Tuning the minimum direct gap of Ti2SnPbO6 (P4/mmm) through the pressure

The goal is to find the pressure at which the minimum direct gap of Ti2SnPbO6 (P4/mmm) comes to 2.256 eV, give or take 0.007 eV. The tool for this is GLLB-SC, run in GPAW 26.7.0. The atomic positions and cells come from an earlier relaxation with PBEsol. The calculations could be run only at 0, 3, 6 and 9 GPa.

The search begins at 0 GPa, which gives 2.389 eV. Starting at one end of the range gave a value above the target. The search can now only go in one direction. It continues with 6 GPa. The result there is 2.296 eV. The last two runs define a straight line. It hits the target at roughly 8.6 GPa. At 9 GPa, the nearest setting, the value is 2.253 eV. This meets the target closely enough, and the search ends.